## Choosing the strain along [100] under uniaxial stress for a target transverse strain in In3Cu4Sn (Pmm2)

Our goal here: a transverse strain of 0.28 % for In3Cu4Sn (Pmm2), within 0.06 %, by choosing the right strain along [100] under uniaxial stress. All runs are done with PBEsol in SIESTA. You can pick from -2, -1, +1 and +2 %, and no other settings are possible for the runs.

Our starting point is -2 %, with a result of 0.63 %.

We know that a crystal that is stretched in one direction usually shrinks across it. With the current value too high, that points towards -1 %, and the run there gives 0.31 %.

That is close enough to 0.28 %, and the search ends after two runs.